10 crystals of space group P1 are candidates. Goal: Young's modulus 93 GPa within 8 GPa. The Young's modulus of each is computed in turn with PET-OMat-S in UPET.

The volume per atom of each candidate is known from earlier calculations:

```
candidate,volume per atom (Å³)
MgZnCd2Te3S,31.18
Ni4Bi3AsP4,17.58
AlGa4InAs3P3,23.15
Cd2GeSnAs4,28.28
Mg3ZnSi2Ge2N8,11.36
In12Bi2SbAs3P6,30.14
Co2NiPdSi4,11.86
MgZn3Si4N8,10.64
Pd3Pt5Se8,20.45
YGa9In2N12,12.95
```

Earlier results for crystals of space group P1 show that those with a larger volume per atom mostly have a lower Young's modulus. This guides the choice of candidates. The search begins with In12Bi2SbAs3P6, which gives 59 GPa. Below target. AlGa4InAs3P3, whose volume per atom is smaller at 23.15 Å³, gives 96 GPa. With a target of 93 GPa, this crystal meets the criterion, and no further crystals are needed.